**Screening the density of states near the Fermi level of crystals of space group R-3 that contain oxygen**

Which of 10 crystals of space group R-3 that contain oxygen reaches a density of states near the Fermi level of 0.30 states/eV per atom, to within 0.01 states/eV per atom? Candidates are calculated in turn with PBE in CP2K. Each candidate comes with a known mean atomic mass, listed here.

| candidate | mean atomic mass (u) |
|---|---|
| La2PtSnO6 | 69 |
| MnCrC2O6 | 23 |
| TiFeO3 | 30 |
| Li2PtOsO6 | 50 |
| La2MnAlO6 | 46 |
| La2ZnMoO6 | 54 |
| La2MgMoO6 | 49 |
| HfPdO3 | 67 |
| MgOsO3 | 53 |
| Y2PtSnO6 | 59 |

Earlier results show a trend among crystals of space group R-3 that contain oxygen: the mean atomic mass and the density of states near the Fermi level mostly rise together, so a higher mean atomic mass points to a higher density of states near the Fermi level. The candidates are chosen accordingly.

First, MgOsO3 is calculated, giving a density of states near the Fermi level of 0.43 states/eV per atom.

With the result above the target, the search moves to a lower mean atomic mass and takes La2MnAlO6 (46 u), which gives 0.30 states/eV per atom.

This is the crystal sought, and the search ends.